A formation energy of -0.9044 eV/atom, within 0.0500 eV/atom, was sought among 10 crystals that contain magnesium by calculating one candidate at a time with PBEsol in the unnamed plane-wave code.

The following table gives the volume per atom of the candidates, taken from earlier calculations.

| candidate | structure | volume per atom (Å³) |
|---|---|---|
| Mg2Ni3B | R-3m | 11.43 |
| Mg2Bi3SbO12 | Cmm2 | 12.45 |
| MgCoPb2O4 | P4/mmm | 14.27 |
| Mg3Zn2CuO6 | P3m1 | 11.72 |
| MgCdGeSnO6 | R3 | 10.97 |
| Lu3MgO | Pm-3m | 20.06 |
| MgZn3SiSnO8 | R3m | 10.58 |
| Mg2Cd6Se5S3 | R3m | 20.78 |
| Sr2MgB2Se6 | C2/m | 23.79 |
| MgZn4S5 | I-4m2 | 19.84 |

For crystals that contain magnesium, earlier results indicate that the formation energy is mostly higher where the volume per atom is larger. This was taken into account when the candidates were chosen. The first candidate is Mg3Zn2CuO6, whose formation energy was calculated as -1.8703 eV/atom. This result is too low, so a candidate with a larger volume per atom was taken next: Mg2Cd6Se5S3, with a volume per atom of 20.78 Å³. It gave -0.7048 eV/atom. Drawing a straight line through the last two results gives a volume per atom of about 19.23 Å³. Calculation of MgZn4S5, the nearest remaining candidate at 19.84 Å³, yielded -0.9411 eV/atom. The result matches the target of -0.9044 eV/atom, and the search among the crystals was ended.